# Search for the strain along [0001] under uniaxial stress that gives Co3Ge2S2 (R-3m) the wanted maximum atomic spin moment

Using VASP 6.6.1 with PBEsol, a series of runs for Co3Ge2S2 (R-3m) was made to locate the strain along [0001] under uniaxial stress that gives a maximum atomic spin moment of 0.079 μB to within 0.006 μB. Runs are restricted to -2.4, -1.2, 0 and +1.2 %.

The first run, at 0 %, gives 0.148 μB. Because the value is too high and one point alone gives no direction, the next run is placed at −2.4 %. It yields 0.205 μB. Going the other way, to +1.2 %, yields 0.077 μB. That is close enough to 0.079 μB, and the search concludes after three runs. Exactly 0.079 μB would correspond to about +1.17 %, as interpolation between the runs shows.